The biaxial strain in the (0001) plane is sought at which MoTeSe (P6_3mc) has a band gap of 1.71 eV, to within 0.01 eV. The band gap is calculated with PBEsol0 using PySCF 2.15.1. The geometries used here had been relaxed with PBE+D3(BJ). Runs can be performed at -1.6, -0.8, 0, +0.8 and +1.6 %, and at no other setting.

Starting at 0 %, the calculation returns 1.65 eV. This is below the target, and a single run does not show which way to go, so a second run is made at -0.8 %. It gives 1.68 eV. The linear estimate from the last two runs is about -1.60 %. The run is made at -1.6 %, the nearest available setting, and gives 1.71 eV. This lies within the tolerance of the target value, and the search ends here.